Finding a crystal with a set ionisation energy among films that contain fluorine

The question was which of 10 films that contain fluorine has an ionisation energy of 6.69 eV, within 0.10 eV. We calculated the ionisation energy for one candidate at a time with PBE in VASP 6.6.1. From earlier calculations we had the following values of mean nearest-neighbour distance for the candidates.

| candidate | crystal structure | film | mean nearest-neighbour distance (Å) |
|---|---|---|---|
| LaOF(110) | half-Heusler | 10.2 Å | 2.405 |
| CsRbF2(11-20) | R-3m | 8.4 Å | 2.755 |
| BaClF(100) | P4/nmm | 8.9 Å | 2.762 |
| RbAsF6(11-20) | R-3 | 3.9 Å | 1.921 |
| PbF2(111) | fluorite | 10.4 Å | 2.525 |
| Na2LiF3(10-10) | P-3m1 | 5.5 Å | 2.022 |
| La2Cl3F3(0001) | – | 9 Å, F at the surface | 2.601 |
| LuF3(10-10) | P-3m1 | 6.7 Å | 2.154 |
| NaBiF4(11-20) | R-3m | 8.2 Å | 2.262 |
| Ca2BrF3(111) | – | 13 Å, Br at the surface | 2.469 |

For films that contain fluorine, earlier results indicated that the ionisation energy is mostly lower where the mean nearest-neighbour distance is larger. The choice was guided by this. For LaOF(110), the first candidate, the result was 4.72 eV. The result fell short of the target, so we went to Na2LiF3(10-10), whose mean nearest-neighbour distance of 2.022 Å is smaller. It gave 7.49 eV. Joining the last two results by a straight line gave a mean nearest-neighbour distance of about 2.133 Å. We took LuF3(10-10), the nearest remaining candidate at 2.154 Å, and got 8.91 eV. LuF3(10-10) did not follow the rule of thumb: its result lay further from the target. The mean nearest-neighbour distance was not all that mattered, so we kept going. Since the result was too high, we chose NaBiF4(11-20), with a larger mean nearest-neighbour distance (2.262 Å). Its result was 6.64 eV. This crystal met 6.69 eV, which ended the search after four runs.